**Tuning the density of CrNiAs (P-62m) by biaxial strain in the (0001) plane**

Aim: the biaxial strain in the (0001) plane that brings the density of CrNiAs (P-62m) to 7.91 g/cm³, within 0.02 g/cm³. Method: MACE-MPA-0 in MACE 0.3.16. The protocol allows runs at -3.6, -2.4, -1.2 and 0 % and at no other settings.

I begin with a run at 0 % and obtain 7.63 g/cm³.

The result so far is too low. Since stretching a crystal usually lowers its density, I move to −2.4 %, which gives 7.86 g/cm³.

Moving in the same direction, I run next at −3.6 % and obtain 7.98 g/cm³.

Result of the search: no setting qualifies. The target of 7.91 g/cm³ sits between the values from −3.6 % and −2.4 %, two neighbouring settings, and both miss the tolerance. The best I have is −2.4 %, at 7.86 g/cm³. A straight line through both results crosses 7.91 g/cm³ at about −2.9 %.

Below, the runs described in this protocol are given in the order in which I made them.

| strain (%) | density (g/cm³) |
|---|---|
| 0 | 7.63 |
| −2.4 | 7.86 |
| −3.6 | 7.98 |